Reaching a wanted density in TaNbP2 (Imm2) by adjusting the strain along [010] under uniaxial stress

Using r2SCAN in VASP, we search for the strain along [010] under uniaxial stress at which the density of TaNbP2 (Imm2) equals 8.66 g/cm³ to within 0.01 g/cm³. We should keep in mind that runs are possible only at 0, +1.5, +3 and +4.5 %.

Our first run is made at 0 % and returns 8.80 g/cm³. We know that stretching a crystal usually lowers its density. With the current value too high, this points us toward +3 %, and the run there gives 8.70 g/cm³. A straight line through the last two runs reaches the target at about +4.2 %. The nearest available setting is +4.5 %, which gives 8.66 g/cm³. Since this is within the tolerance of the target, the search ends at this point.